The aim is to identify which of 13 crystals that contain carbon has a maximum zone-centre phonon frequency without LO shift of 761.01 cm⁻¹, within 20.00 cm⁻¹. The maximum zone-centre phonon frequency without LO shift is calculated for one candidate at a time, using PET-OMat-S in UPET 0.3.1.

Earlier calculations provide the mean nearest-neighbour distance for every candidate, as summarised in the following table.

```
candidate         mean nearest-neighbour distance (Å)
Ti3CN (R-3)                                      2.10
MgTl2C2 (P-3m1)                                  2.38
CdCoC2S6 (R-3)                                   1.88
CrMoC2 (P4/mmm)                                  2.12
TiNb2CN2 (I4mm)                                  2.16
ZrHfSiC (P4/mmm)                                 2.52
Si2GeSnC2 (Imm2)                                 2.07
Hf4CN3 (C2/m)                                    2.27
Ta2NbC3 (P-6)                                    2.15
V2Si3CN4 (R-3m)                                  1.91
V2SiC (R-3m)                                     2.17
Hf2TiCN2 (P-3m1)                                 2.23
Ta5CrC6 (C2/m)                                   2.20
```

Among crystals that contain carbon, a larger mean nearest-neighbour distance has mostly been found together with a lower maximum zone-centre phonon frequency without LO shift in earlier results, and the search is directed accordingly. ZrHfSiC is taken as the first candidate. The calculated maximum zone-centre phonon frequency without LO shift is 445.69 cm⁻¹. As the result is too low, a candidate with a smaller mean nearest-neighbour distance is taken next. For TiNb2CN2 (2.16 Å), the calculation gives 605.66 cm⁻¹. Being below the target, this result points to a crystal with a smaller mean nearest-neighbour distance. V2Si3CN4, whose mean nearest-neighbour distance is 1.91 Å, gives 750.10 cm⁻¹. The value agrees with the target of 761.01 cm⁻¹ within the tolerance, so this crystal is the one being looked for.